Among 11 crystals of space group Pm, which one reaches a transverse speed of sound of 2.9 km/s, within 0.1 km/s? We calculate the transverse speed of sound with r2SCAN in the unnamed code, candidate by candidate. The volume per atom of every candidate is known from earlier calculations. Here they are.

```
candidate      volume per atom (Å³)
AlGaIn2P4                    22.923
SiGe2SnO8                     9.573
Al4SbAsP2                    23.192
Al2In2As3P                   24.807
Si7Sn                        21.730
Si7Ge                        20.434
Al2In2SbAs3                  27.125
Gd3YSc4O12                   12.448
Si7Pb                        22.114
Sc3AlN4                      12.580
Al3In3SbAs2P3                25.095
```

Earlier results on crystals of space group Pm help here. Where the volume per atom is larger, the transverse speed of sound is mostly lower. The next candidate is chosen on this basis.

We calculate AlGaIn2P4 first. Its transverse speed of sound is 3.2 km/s.

The last result is too high. So the next candidate has a larger volume per atom: Al2In2As3P, at 24.807 Å³. It gives 2.9 km/s.

This crystal is the one sought. The search took two runs.